On the biaxial strain in the (001) plane required for a specified in-plane stress in ZrFe2Si2 (I4/mmm)

The question considered here is which biaxial strain in the (001) plane brings the in-plane stress of ZrFe2Si2 (I4/mmm) to 3.236 GPa, to within 0.600 GPa. It is answered by calculations in GPAW with PBEsol. Runs were possible at -2.4, -1.2, +1.2 and +2.4 % only, and the discussion below is confined to these settings.

Beginning at +2.4 %, the first run returns 6.126 GPa. At -1.2 %, the calculation gives -3.265 GPa. This setting was selected because the preceding value was too high and because more stretching needs more tensile stress.

A linear estimate based on the last two runs places the target near +1.3 %. The closest setting that can be used is +1.2 %, and there the result is 3.073 GPa. The deviation from the target is within the tolerance. The search is accordingly complete after three runs.